I wanted to find the pressure at which Li2TaSbO6 (P4/m) has a minimum direct gap of 4.22 eV, give or take 0.01 eV, and used HSE06@PBE in GPAW 26.7.0 to get there. I took the crystal structures from an earlier relaxation with PBE and did not relax them again. Runs are only possible at 0, 3, 6 and 12 GPa, so I'll stick to those.

I started at 0 GPa and got 4.14 eV. A run at one limit of the range gave a value that is too low. The search can only move inward from there. Next comes 6 GPa, with a result of 4.29 eV. Fitting a straight line to the last two points puts the target near 3.2 GPa, so I ran the closest available setting, 3 GPa, and got 4.22 eV. This is close enough to 4.22 eV, so no further runs were needed.